## Finding the pressure that gives CdSnO2 (P4mm) a target volume per atom

Which pressure gives CdSnO2 (P4mm) a volume per atom of 16.46 Å³, to within 0.04 Å³? Runs with r2SCAN+D3(BJ) in VASP settle the question. You can run the calculation only at 0, 0.5, 1 and 2 GPa.

A first calculation at 0 GPa gives 16.69 Å³. The current value is too high. From physics we know that pressure lowers the volume per atom, so 0.5 GPa is the sensible next choice. It yields 16.45 Å³. With this result the search is complete. Exactly 16.46 Å³ corresponds to about 0.479 GPa, interpolated between the runs.